The task is to find a crystal among 14 crystals that contain chromium whose volume per atom is 12.2 Å³. A deviation of 0.6 Å³ is allowed. We calculate one candidate after another with PBE in GPAW.

For all candidates, the mean atomic mass is known in advance. It is listed below.

| candidate | structure | mean atomic mass (u) |
|---|---|---|
| ZrCrS2 | Pmm2 | 52 |
| NbCr2C3 | P-3m1 | 39 |
| CrAs | Pnma | 63 |
| Mn3Cr3Bi2 | P-6m2 | 92 |
| La2CrFeO6 | Fm-3m | 48 |
| CrGeTe2 | Pnnm | 95 |
| TiCr2Ga6 | C222 | 63 |
| MnCrB8 | C2/m | 19 |
| CsCrP2Te7 | C2 | 104 |
| CrFeBP | Pmn2_1 | 37 |
| LaCrGe3 | P6_3/mmc | 82 |
| NbCrC | P3m1 | 52 |
| MnCrTe2 | P4/mmm | 91 |
| NbCrW3N5 | P3m1 | 77 |

The choice is guided by earlier results for crystals that contain chromium. In those, the mean atomic mass and the volume per atom mostly increase together. A higher mean atomic mass therefore points to a larger volume per atom.

CsCrP2Te7 is calculated first. Its volume per atom is 40.0 Å³. Too high. We move to a lower mean atomic mass and choose MnCrB8 (19 u). The result is 7.4 Å³. By a straight line through the last two results, we need a mean atomic mass of about 32 u. CrFeBP has 37 u, the nearest value left. Its result is 9.9 Å³. The result is below the target. The next candidate should have a higher mean atomic mass. We take La2CrFeO6, whose mean atomic mass is 48 u. It gives 12.1 Å³. The tolerance is met. We have found the crystal we were looking for.